Suppose we need a crystal with an interlayer binding energy of 0.50 J/m², within 0.01 J/m², and we have 11 sheets that contain sulfur to choose from. The interlayer binding energy is calculated with PBE+D3(BJ) in VASP, one candidate at a time.

For each candidate we also know the layer spacing from previous calculations. These values are collected in the following table.

| candidate | form | layer spacing (Å) |
|---|---|---|
| Ta2SiS2 | parallel, S over S | 9.177 |
| VS2 | turned 180°, S over a hollow | 5.689 |
| SiSnCS | turned 180°, Sn over S | 7.853 |
| HfSeS | parallel, S over Se | 6.518 |
| NbS2 | turned 180°, S over S | 6.387 |
| WSeS | turned 180°, S over a hollow | 6.321 |
| PtS2 | parallel, S over a deeper S | 4.795 |
| SnS2 | parallel, S over S | 6.599 |
| WTeS | turned 180°, S over a hollow | 6.582 |
| In2SeS | parallel, Se over S | 8.949 |
| GaInS2 | parallel, S over S | 8.561 |

To choose among the candidates, we rely on earlier results for sheets that contain sulfur. In those, a larger layer spacing has mostly been accompanied by a lower interlayer binding energy.

We begin with PtS2, whose interlayer binding energy comes out as 0.52 J/m². Since the result is too high, the next candidate should have a larger layer spacing. VS2, at 5.689 Å, gives 0.58 J/m². For VS2 the rule of thumb fails, since the value moved away from the target. We keep in mind that the layer spacing is not all that counts and continue. To bring the value down toward the target, we pick a crystal with a larger layer spacing, namely NbS2 with 6.387 Å. It yields 0.38 J/m². From a linear estimate based on the last two results, the target lies at a layer spacing of about 5.968 Å. Among those left, WSeS is nearest (6.321 Å) and gives 0.50 J/m². We have found a suitable crystal: WSeS, with 0.50 J/m², after four runs in total.